### Maximum zone-centre phonon frequency without LO shift of ZnAl2SnO6 (P-3m1) as a function of biaxial strain in the (0001) plane

The aim is to find the biaxial strain in the (0001) plane at which ZnAl2SnO6 (P-3m1) has a maximum zone-centre phonon frequency without LO shift of 885.9 cm⁻¹ to within 2.0 cm⁻¹. Each run is a SevenNet-l3i5+D3(BJ) calculation in SevenNet 0.13.0. No settings other than -2, -1, 0, +1 and +2 % can be run.

The first run, at 0 %, gives 877.8 cm⁻¹.

The value is too low, but a single point gives no direction. At −1 % the result is 885.2 cm⁻¹.

That matches the target of 885.9 cm⁻¹ within the tolerance, and the search stops here.